**Determining the biaxial strain in the (10-10) plane needed for a given density of GaSb (wurtzite)**

Our question concerns GaSb (wurtzite): for which biaxial strain in the (10-10) plane is its density equal to 5.801 g/cm³, within a tolerance of 0.010 g/cm³? We answer it by calculation, using UPET with PET-OMAD-S. Only the settings -3, -2, -1 and 0 % are available for the calculations.

A first calculation is made at 0 %. The result is 5.579 g/cm³. Our result is too low, and we use what is known to decide the next step. As stretching a crystal usually lowers its density, the appropriate setting is -1 %. With it we obtain 5.653 g/cm³. The last two runs define a straight line, which crosses the target at approximately -3.0 %. At the nearest available setting, -3 %, we obtain 5.801 g/cm³. This is within the tolerance of the target, so the search ends here after three runs.